## Tuning the electronic permittivity of KLuS2 (R-3m) through the biaxial strain in the (10-10) plane

Using PBEsol in the unnamed code, we determine the biaxial strain in the (10-10) plane at which KLuS2 (R-3m) attains an electronic permittivity of 5.03, to within 0.01. We compute this quantity only at -3, -1.5, 0, +1.5 and +3 %.

A first calculation at 0 % gives 5.15. This lies above the target, and one point cannot show how the value changes, so a second run follows at -3 %. It gives 5.32. A straight line through the last two runs reaches the target at about +2.1 %. The nearest available setting, +1.5 %, gives 5.09. Drawing a straight line through the two latest results places the target at about +2.7 %. At the nearest setting, +3 %, we find 5.04. This result lies within the tolerance, and the search ends.